**Selecting the biaxial strain in the (100) plane for a given volume per atom in SiGeSnN4 (Pm)**

Calculations with MACE-MPA-0+D3(BJ) in MACE 0.3.16 are used to find the biaxial strain in the (100) plane at which the volume per atom of SiGeSnN4 (Pm) matches 12.106 Å³, with a tolerance of 0.020 Å³. Runs were possible at -4.5, -3, -1.5 and 0 % only, and the discussion below is confined to these settings.

As a starting point, the calculation at 0 % gives 12.524 Å³. At -1.5 %, the calculation gives 12.292 Å³. This setting was selected because the preceding value was too high and because stretching a crystal usually gives it more volume.

A linear estimate based on the last two runs places the target near -2.7 %. The closest setting that can be used is -3 %, and there the result is 12.216 Å³. Linear estimation from the two latest runs suggests a setting of about -5.2 %. The nearest available choice, -4.5 %, is calculated next and yields 12.098 Å³. The deviation from the target is within the tolerance. The search is accordingly complete after four runs.